We are looking among 12 crystals of three elements for one with a Fermi velocity of 4.34 ×10⁵ m/s, give or take 0.10 ×10⁵ m/s. Each candidate is calculated separately with PBE in VASP. We used structures already relaxed with r2SCAN and did not relax them again.

The mean atomic mass of each candidate is already known and listed here.

```
candidate  structure  mean atomic mass (u)
TiTaN2          P3m1                 64.21
CuRuMo2         P4mm                 89.13
GaAgRe2       P4/mmm                137.50
GaCuRe2       P4/mmm                126.42
Cd2TeSe         R-3m                107.85
GaHgRe2       P4/mmm                160.68
Hg2TeSe         R-3m                151.94
TiNbC            R3m                 50.93
Zn2TeSe         R-3m                 84.33
TiMoC            R3m                 51.94
Ta2CuRu         P4mm                131.63
GaAuRe2       P4/mmm                159.78
```

The choice follows a trend seen for crystals of three elements. Earlier results show that a higher mean atomic mass mostly comes with a higher Fermi velocity. The first candidate is GaCuRe2, and its Fermi velocity comes out as 4.84 ×10⁵ m/s. Too high. We move to a lower mean atomic mass and take Cd2TeSe, with 107.85 u, which gives 4.32 ×10⁵ m/s. So Cd2TeSe does it: 4.32 ×10⁵ m/s, reached in two runs.